**Exercise: finding a wanted formation energy among crystals that contain zinc**

Exercise: search 9 crystals that contain zinc for a formation energy of -2.270 eV/atom. The tolerance is 0.090 eV/atom. We calculate one candidate at a time with LDA in VASP.

For all candidates, the mean atomic mass is known in advance. The values are as follows.

```json
[
  {"candidate": "Zn3BeCd4S8", "structure": "Pm", "mean atomic mass (u)": 56.95},
  {"candidate": "ZnFe3", "structure": "Cu3Au type", "mean atomic mass (u)": 58.23},
  {"candidate": "CsZnBAsPO8", "structure": "P1", "mean atomic mass (u)": 34.08},
  {"candidate": "Mg3ZnTeSe3", "structure": "P1", "mean atomic mass (u)": 62.85},
  {"candidate": "ZnCdSeS", "structure": "P3m1", "mean atomic mass (u)": 72.21},
  {"candidate": "ZnNi", "structure": "R-3m", "mean atomic mass (u)": 62.04},
  {"candidate": "ZnAl2SiO6", "structure": "I4/m", "mean atomic mass (u)": 24.34},
  {"candidate": "MgZnSe2", "structure": "R3m", "mean atomic mass (u)": 61.91},
  {"candidate": "ZnBi", "structure": "Pbca", "mean atomic mass (u)": 137.18}
]
```

Earlier results for crystals that contain zinc show a trend. Those with a higher mean atomic mass mostly have a higher formation energy. We use this to guide the choice. Step 1: calculate ZnBi. The result is 0.142 eV/atom. That value is too high. A lower mean atomic mass should help, so we try ZnFe3 (58.23 u). The result is 0.041 eV/atom. This is too high. So we choose a crystal with a lower mean atomic mass: ZnAl2SiO6, with 24.34 u. It gives -2.329 eV/atom. The tolerance is met. We have found the crystal after three runs.